**Locating a given minimum direct gap among crystals of space group Cm that contain carbon**

The question addressed was which of 10 crystals of space group Cm that contain carbon would have a minimum direct gap of 0.24 eV with a tolerance of 0.04 eV. Calculations with PBE in VASP were performed on one candidate at a time.

The mean atomic mass of each candidate was already known and is listed in the following table.

| candidate | mean atomic mass (u) |
|---|---|
| Si3Ge2C5 | 29 |
| Si3Pb2C5 | 56 |
| Si3Sn2C5 | 38 |
| Na4GeCS6 | 31 |
| HfTiSi8C10 | 29 |
| Si3Ge3SnC | 54 |
| HfSi4C5 | 35 |
| SiC11 | 13 |
| Si7SnC8 | 26 |
| Si4GeC5 | 25 |

For crystals of space group Cm that contain carbon, previous results indicated that the mean atomic mass and the minimum direct gap mostly moved in opposite directions, those with a higher mean atomic mass having a smaller minimum direct gap. This informed the selection. Starting with Si7SnC8, the calculation gave 1.66 eV. The value lay above the target, so the search moved to a higher mean atomic mass. For Si3Ge3SnC, with 54 u, the calculation gave 0.26 eV. With this result the search was complete, as the crystal met the target.